**Biaxial strain in the (100) plane required for a target density in GeSiC2 (P-4m2)**

To find at which biaxial strain in the (100) plane the density of GeSiC2 (P-4m2) comes to 4.77 g/cm³, within 0.02 g/cm³, we ran calculations with PET-OMat-S+D3(BJ) in UPET. The available settings are limited to -2, -1, 0, +1 and +2 %, and no runs are possible between or beyond them.

We start at +1 %, which gives 4.60 g/cm³.

The value so far is too low. Since stretching a crystal usually lowers its density, the next run moves to −1 %, which gives 4.76 g/cm³. That result is close enough to 4.77 g/cm³, and the search stops.